# Screening crystals of three elements for a chosen Fermi velocity

The search covers 13 crystals of three elements, looking for a Fermi velocity of 7.846 ×10⁵ m/s within 0.200 ×10⁵ m/s. I calculated the Fermi velocity for one candidate at a time, with PW91 in Elk 10.4.9. The crystal structures themselves had been relaxed beforehand with a different method, PBEsol. Before starting, we already had the mean atomic mass for all candidates, given in the following table.

| candidate | mean atomic mass (u) |
|---|---|
| PdPtSn2 (P-3m1) | 134.73 |
| NiPdSn2 (P-3m1) | 100.63 |
| Pt2SbAs (P-6m2) | 146.71 |
| NbMoN2 (P4/mmm) | 54.22 |
| HfWC2 (P4/mmm) | 96.59 |
| Cu2NF (P-4m2) | 40.02 |
| AgPdSn2 (P-3m1) | 112.93 |
| HfTaC2 (P4/mmm) | 95.87 |
| Si2GeC (P-4m2) | 35.20 |
| ZrMoN2 (P-6m2) | 53.80 |
| HfMoC2 (P4/mmm) | 74.62 |
| ScBN2 (P4/mmm) | 20.95 |
| WMoN2 (P-3m1) | 76.95 |

For crystals of three elements, earlier results suggest a trend: the mean atomic mass and the Fermi velocity tend to rise together, so those with a higher mean atomic mass mostly have a higher Fermi velocity. This guides which one to pick.

Starting with ScBN2, the calculated Fermi velocity is 4.671 ×10⁵ m/s. Too low, so the next choice is a crystal whose mean atomic mass is higher. That is WMoN2, at 76.95 u, and it comes out at 7.375 ×10⁵ m/s. A linear estimate from the last two runs gives a mean atomic mass of roughly 86.70 u. The nearest crystal still available is HfTaC2 (95.87 u), with a result of 7.907 ×10⁵ m/s. That is close enough to 7.846 ×10⁵ m/s, so the search stops with this crystal.